Matching the strain normal to the plane of W2SeS3 (P3m1) to a target by changing the biaxial strain in the (0001) plane

We search for the biaxial strain in the (0001) plane that brings the strain normal to the plane of W2SeS3 (P3m1) to −0.35 % ± 0.03 %. All runs use GFN1-xTB in tblite. Calculations can be done at -1, -0.5, +0.5 and +1 % only.

The first run, at +0.5 %, gives −0.17 %.

The last result is too high, and a crystal that is stretched in a plane usually gets thinner across it. The next setting is +1 %. It yields −0.33 %. This lies within the tolerance. The search stops here, after two runs.